At which strain along [11-20] under uniaxial stress does the mean nearest-neighbour distance of WS2 (P6_3/mmc) reach 2.3926 Å, within 0.0006 Å? This is answered with r2SCAN+D3(BJ) calculations in VASP 6.6.1. Calculations can be carried out only at the following settings: -2.25, -1.5, -0.75 and 0 %.

A first run at 0 % yields 2.4051 Å. At this stage the value is too high. Given that stretching a crystal usually moves its atoms apart, -0.75 % is the setting to try next, and it gives 2.4010 Å. Next, a linear estimate through the last two runs gives about -2.29 %, so the run is made at -2.25 %, the nearest available. It gives 2.3929 Å. Here the result falls within the tolerance, which concludes the search.